## A worked search: matching a target band gap among crystals of 5 elements

We want to find, among 9 crystals of 5 elements, a crystal with a band gap of 1.13 eV, allowing 0.05 eV either way. The band gap is calculated for one candidate after another with PBEsol in VASP. Earlier calculations give the mean nearest-neighbour distance for every candidate, as shown in the following table.

| candidate | structure | mean nearest-neighbour distance (Å) |
|---|---|---|
| CsSnIBrCl | Pmm2 | 3.057 |
| AlGa3Bi2SbP | Cm | 2.511 |
| Rb2SnI4BrCl | I4mm | 2.976 |
| SrTiSnPbO6 | P4mm | 2.097 |
| LiZnPTeSe3 | P1 | 2.333 |
| BaSrZrPdO6 | F-43m | 2.162 |
| Ti2MnAl2FeCu2 | P-4m2 | 2.540 |
| NaY3TeSeS3 | P-6 | 2.618 |
| Zr3Hf3S2N6O | Cm | 2.174 |

Earlier results for crystals of 5 elements show that those with a larger mean nearest-neighbour distance mostly have a smaller band gap. We can use this to guide our choice.

Our first calculation is for Rb2SnI4BrCl, with a result of 0.23 eV.

Too low. The next candidate should have a smaller mean nearest-neighbour distance, so we take AlGa3Bi2SbP, at 2.511 Å, and get 0.00 eV.

For AlGa3Bi2SbP the value went the wrong way, which the rule of thumb did not predict. This shows the mean nearest-neighbour distance is only part of the story, and the search continues. Since the value falls short, we look for a smaller mean nearest-neighbour distance. SrTiSnPbO6 has 2.097 Å, and its result is 1.73 eV.

A linear estimate from the last two results suggests a mean nearest-neighbour distance of about 2.241 Å. Among the crystals still left, Zr3Hf3S2N6O is nearest, at 2.174 Å. Its result is 1.11 eV.

This is within the tolerance of the target, so this crystal is the one we were looking for.